Calculations with PBE+D3 in CP2K are used to find, among 9 crystals of space group P3m1, a crystal with a band gap of 0.378 eV, within 0.020 eV. The candidates are treated one at a time. Structural relaxation had been carried out beforehand with PBE, and the resulting structures were used without further change. The table below gives the mean atomic mass of the candidates, known before the search begins.

<table>
<tr><th>candidate</th><th>mean atomic mass (u)</th></tr>
<tr><td>GaBP2</td><td>35.6</td></tr>
<tr><td>GaInBi2</td><td>150.6</td></tr>
<tr><td>InAu</td><td>155.9</td></tr>
<tr><td>AlGa3In2N6</td><td>45.8</td></tr>
<tr><td>Na4PBr2N</td><td>37.1</td></tr>
<tr><td>GaCuSeS</td><td>61.1</td></tr>
<tr><td>ZnSiN2</td><td>30.4</td></tr>
<tr><td>AlBP2</td><td>24.9</td></tr>
<tr><td>Al2GaSb3</td><td>81.5</td></tr>
</table>

In selecting candidates, use is made of the observation, based on earlier results for crystals of space group P3m1, that a higher mean atomic mass is mostly associated with a smaller band gap.

The first candidate is GaInBi2, with a band gap of 0.000 eV. This value is too low, so a crystal with a lower mean atomic mass is considered next: Al2GaSb3, whose mean atomic mass is 81.5 u. It gives 0.387 eV. The deviation from the target lies within the tolerance. This crystal is accordingly the one sought, found after two runs.